**Search of crystals of four elements for a set value of Young's modulus**

Which of 11 crystals of four elements has a Young's modulus of 51 GPa, within 10 GPa? To answer this, the Young's modulus is calculated for one candidate at a time with r2SCAN in the unnamed code. Values of the mean nearest-neighbour distance for all candidates, obtained in earlier calculations, are collected in the table below.

```
candidate    structure  mean nearest-neighbour distance (Å)
MgGaInS4           R3m                                 2.44
Sc2Zn4FeGe2     I4/mmm                                 2.60
TiAl2Mo3C2        P3m1                                 2.27
ZrAl2W3C2         P3m1                                 2.30
HfTi2C2N          I4mm                                 2.12
GeSn2Te2Se2       C2/m                                 2.88
KLaSn2O6         Fm-3m                                 2.19
MgHfAl2O6           R3                                 1.90
YAg2B2C         I4/mmm                                 1.96
ZrHf2NbN4        I-4m2                                 2.23
Y3Sc2InP6         P3m1                                 2.75
```

Earlier results for crystals of four elements show that those with a larger mean nearest-neighbour distance mostly have a lower Young's modulus. This trend, which holds for crystals of four elements, guides the choice of candidates.

First, ZrHf2NbN4 is calculated, giving a Young's modulus of 398 GPa. Since the result exceeds the target, Y3Sc2InP6 is chosen next for its larger mean nearest-neighbour distance of 2.75 Å. Its value is 136 GPa. Too high, so the search moves to a larger mean nearest-neighbour distance. GeSn2Te2Se2, at 2.88 Å, yields 45 GPa. This crystal matches the target within the tolerance and is the one sought.